## The biaxial strain in the (0001) plane at which MgGeN2 (R3m) reaches the wanted minimum optical phonon frequency

The aim was a minimum optical phonon frequency of 158.1 cm⁻¹ for MgGeN2 (R3m), within 0.6 cm⁻¹, by adjusting the biaxial strain in the (0001) plane. All runs were r2SCAN calculations in VASP 6.6.1. The calculations can only be run at -1.6, -0.8, 0, +0.8 and +1.6 %.

A first calculation at 0 % came out at 161.9 cm⁻¹. Too high, then, though from one point there's no telling which way to go. I therefore did a second run at +1.6 %, which came out at 166.0 cm⁻¹.

Going by a straight line through the two most recent runs, the target should lie near −1.48 %. I used the nearest available setting, −1.6 %, which gave 154.5 cm⁻¹. A linear estimate from the last two points puts the target at roughly −0.60 %, so the next run was at −0.8 %, the closest available setting, giving 158.5 cm⁻¹. That falls within the tolerance, so no further runs were needed.